At which biaxial strain in the (001) plane does the density of SiGeO4 (Cmmm) reach 5.405 g/cm³, to within 0.020 g/cm³? We answer this with PBEsol calculations in VASP 6.6.1. Runs are possible only at the following settings: -1.5, 0, +1.5 and +3 %.

We start at 0 % and obtain 5.286 g/cm³.

So far the result is too low, and stretching a crystal usually lowers its density. That points to -1.5 % as the next setting. It gives 5.399 g/cm³.

That is within the tolerance, which ends the search after two runs.